The task is to find the pressure at which TiAl (P4/mmm) has a c-axis product of resistivity and mean free path of 10.01 ×10⁻¹⁶ Ω m², to within 0.02 ×10⁻¹⁶ Ω m². The answer is sought through PBE calculations in VASP. The available runs are limited to the settings 0, 1.5, 3 and 6 GPa.

A first run at 0 GPa gives 10.47 ×10⁻¹⁶ Ω m². At the extreme setting used first, the value was too high. This leaves only the settings on one side to be tried. The run at 1.5 GPa gives 10.31 ×10⁻¹⁶ Ω m². A linear estimate from the last two results places the target near 4.3 GPa. The closest setting that can be used is 3 GPa, which yields 10.30 ×10⁻¹⁶ Ω m². The last step went the right way but not far enough, so the next run is at 6 GPa, further on. It gives 10.01 ×10⁻¹⁶ Ω m². This falls within the tolerance of the target, so the search ends.

The following table gives every run, in the sequence in which it was performed.

```
pressure (GPa)  c-axis product of resistivity and mean free path (×10⁻¹⁶ Ω m²)
0                                                                        10.47
1.5                                                                      10.31
3                                                                        10.30
6                                                                        10.01
```